Suppose we need a mean nearest-neighbour distance of 2.096 Å, within 0.030 Å, and have 10 crystals of space group P-3m1 to choose from. Using r2SCAN in VASP, we calculate the mean nearest-neighbour distance of one candidate after another. This table lists the known mean atomic mass of each candidate.

```json
[
  {"candidate": "Lu2SeO2", "mean atomic mass (u)": 92.18},
  {"candidate": "Ca2MgTe3", "mean atomic mass (u)": 81.21},
  {"candidate": "Nb4V2C3", "mean atomic mass (u)": 56.62},
  {"candidate": "Cu3Pt2", "mean atomic mass (u)": 116.16},
  {"candidate": "Be2PbP2", "mean atomic mass (u)": 57.43},
  {"candidate": "Ag2Sn3", "mean atomic mass (u)": 114.37},
  {"candidate": "Ti2MoCN2", "mean atomic mass (u)": 38.62},
  {"candidate": "ZrSiO4", "mean atomic mass (u)": 30.55},
  {"candidate": "BaCd2P2", "mean atomic mass (u)": 84.82},
  {"candidate": "CrMoC2", "mean atomic mass (u)": 42.99}
]
```

For crystals of space group P-3m1, earlier results suggest that the mean nearest-neighbour distance is mostly larger when the mean atomic mass is higher. We let this guide the search.

First comes Cu3Pt2: 2.475 Å. To come down, we choose BaCd2P2, whose mean atomic mass is lower, at 84.82 u. Its result is 2.789 Å. The rule of thumb fails for BaCd2P2: its result moved away from the target. The mean atomic mass is not the whole story, so we go on. Since the value is too high, the next candidate has a lower mean atomic mass: ZrSiO4 with 30.55 u, giving 1.744 Å. Draw a straight line through the last two results: it reaches the target at a mean atomic mass of about 48.83 u. Among those left, CrMoC2 with 42.99 u is nearest. Its result is 2.097 Å. That is close enough to the target of 2.096 Å, so this crystal is the answer.